This study searches among 11 sheets that contain sulfur for one with a maximum atomic spin moment of 1.151 μB, to within 0.040 μB, calculating candidates one by one with PBE in GPAW 26.7.0. All crystals were first relaxed with PBEsol, and the calculations were then performed on the relaxed structures.

The density of states near the Fermi level of each candidate is already known from earlier calculations and is listed in the table below.

```
candidate	DOS within 0.2 eV of the Fermi level (states/eV per atom)
HfVS4	0.439
FeRuCS	0.908
V2SeS3	0.708
Zr3VS8	0.362
TiVS4	0.559
Hf2TiMoS8	0.496
VMn2SbS5	0.517
VPtSe2S2	0.370
TiTaS4	0.639
ZrVS4	0.499
Hf3VS8	0.346
```

Earlier results for sheets that contain sulfur show that those with a higher density of states near the Fermi level mostly have a smaller maximum atomic spin moment. This trend guides the choice of the next candidate.

We begin with V2SeS3, for which the calculation gives 0.256 μB. As the result falls short of the target, we turn to a crystal with a lower density of states near the Fermi level, namely TiVS4 (0.559 states/eV per atom), which yields 0.347 μB. Since the last result is too low, HfVS4 is chosen next for its lower density of states near the Fermi level of 0.439 states/eV per atom. The calculation gives 1.010 μB. Joining the last two results with a straight line points to a density of states near the Fermi level of about 0.413 states/eV per atom. Among those still untried, VPtSe2S2 (0.370 states/eV per atom) is nearest, and its result is 1.160 μB. The result falls within the tolerance, so this crystal is the one sought, found after four runs.